# A wanted longitudinal speed of sound among crystals of space group P-3m1 that contain oxygen

Target: a longitudinal speed of sound of 6.10 km/s, tolerance 0.10 km/s, among 15 crystals of space group P-3m1 that contain oxygen. The calculations use MACE-MPA-0 in MACE and treat one candidate at a time. Already known for each candidate is the mean atomic mass, listed here:

```
candidate    mean atomic mass (u)
Y2O3                        45.16
BaSr2Nb3O9                  49.02
Sc2O3                       27.58
SrAu2SnO4                   83.03
GaAg2BiO4                   69.80
LaScAl2O6                   33.38
Lu2O3                       79.59
InAu2BiO4                   97.72
Ba2SrNb3O9                  52.33
GaIn2Cu3O6                  48.83
LaYAl2O6                    37.78
Al3Ga4InO12                 33.33
Sc2GaInO6                   37.04
BaSr2Hf3O9                  66.14
Ba3Hf2SnO9                  68.78
```

In crystals of space group P-3m1 that contain oxygen, a higher mean atomic mass usually comes with a lower longitudinal speed of sound, according to earlier results. The search relies on this.

1. The candidate Al3Ga4InO12 goes first and gives 7.38 km/s.
2. That is too high, so the next candidate has a higher mean atomic mass: Ba2SrNb3O9, at 52.33 u. It gives 6.44 km/s.
3. From a straight line through the last two points, the target falls at a mean atomic mass of about 59.20 u. We take BaSr2Hf3O9 (66.14 u), the nearest one left, and get 6.18 km/s.

With 6.18 km/s, BaSr2Hf3O9 lies close enough to 6.10 km/s. The search ends after three runs.